Screening crystals that contain cadmium for a given maximum zone-centre phonon frequency without LO shift

The aim is to find, among 16 crystals that contain cadmium, a crystal whose maximum zone-centre phonon frequency without LO shift is 240.19 cm⁻¹ within 20.00 cm⁻¹. Each candidate is calculated in turn with r2SCAN in the unnamed plane-wave code.

Earlier calculations supply the bulk modulus for all candidates, which are listed here.

```
candidate          bulk modulus (GPa)
Al3Cd (P-6m2)                    77.8
CdSnAs2 (I-42d)                  55.1
GaInCdO4 (Imma)                 159.6
Y3CdN (Pm-3m)                    86.2
HgCdSe2 (Cm)                     50.8
CdSnO3 (R32)                    161.3
BaCd2Sb2 (P-3m1)                 40.6
ZnCd2Se2S (I-4m2)                58.7
CdSe (wurtzite)                  51.4
K4CdP2 (R-3m)                    17.7
ZnCdO2 (R3m)                    120.7
YCd3 (Fm-3m)                     65.1
CdSiAs2 (I-42d)                  68.3
Li2CdSiSe4 (I-4)                 36.2
Ga2CdO4 (I-4)                    84.4
BaCd2P2 (P-3m1)                  56.1
```

Earlier results for crystals that contain cadmium show that those with a higher bulk modulus mostly have a higher maximum zone-centre phonon frequency without LO shift, and this guides the choice.

The first calculation, for ZnCdO2, gives 577.01 cm⁻¹.

Since the value is too high, HgCdSe2 follows, with its lower bulk modulus of 50.8 GPa. The result is 180.96 cm⁻¹.

A linear estimate puts the target near a bulk modulus of 61.3 GPa, so ZnCd2Se2S, the nearest remaining at 58.7 GPa, comes next. The result is 272.27 cm⁻¹.

That lies above the target. Choosing a lower bulk modulus leads to CdSe, at 51.4 GPa, which gives 184.03 cm⁻¹.

That is too low, so a crystal with a higher bulk modulus comes next: BaCd2P2, with 56.1 GPa. It gives 258.36 cm⁻¹.

Its result matches the target of 240.19 cm⁻¹ within the tolerance, and the search stops after five runs.